Here, 8 point defects in crystals that contain potassium are candidates for a substitution energy of −1.2 eV, with a tolerance of 0.2 eV. Their substitution energies are calculated singly with MACE-MPA-0, run in MACE, until one fits. Earlier calculations provide the change in volume per atom of each candidate, as listed below.

| candidate | crystal structure | defect | change in volume (%) |
|---|---|---|---|
| KNaLi2Se2 | P4mm | Sb-doped, cell of 24 atoms | 4.693 |
| KAlSiO4 | P31c | Ga-doped, cell of 42 atoms | 2.337 |
| KPd2O3 | R-3m | Ba-doped, cell of 48 atoms | 0.205 |
| KHgAs | P6_3/mmc | Al-doped, cell of 24 atoms | −1.522 |
| K2MgZnF6 | Fm-3m | Na-doped, cell of 30 atoms | −0.990 |
| K2TaNbO6 | Fm-3m | Na-doped, cell of 30 atoms | −0.599 |
| KY2CuS4 | Cmcm | Pb-doped, cell of 32 atoms | 3.472 |
| KN3 | I4/mcm | C-doped, +1.5% biaxial strain in the (001) plane, cell of 32 atoms | 1.314 |

In point defects in crystals that contain potassium, as earlier calculations show, a larger change in volume per atom mostly coincides with a higher substitution energy. The search takes this tendency as its guide.

1. For Sb-doped KNaLi2Se2, the first crystal examined, the result is 2.7 eV.
2. The result exceeds the target, and the search turns to a smaller change in volume per atom. The choice is Ba-doped KPd2O3, at 0.205 %, which yields −1.8 eV.
3. The target should lie near a change in volume per atom of 0.803 %, by a straight line through the last two results. C-doped KN3 has 1.314 %, the nearest value left. The calculation gives 1.7 eV.

After three runs, the search closes without a match. Taken together with the rule that guided it, the results point to a crystal whose change in volume per atom lies between 0.205 % and 1.314 %, yet none of the remaining candidates falls in that range. The nearest result was that of Ba-doped KPd2O3, at −1.8 eV.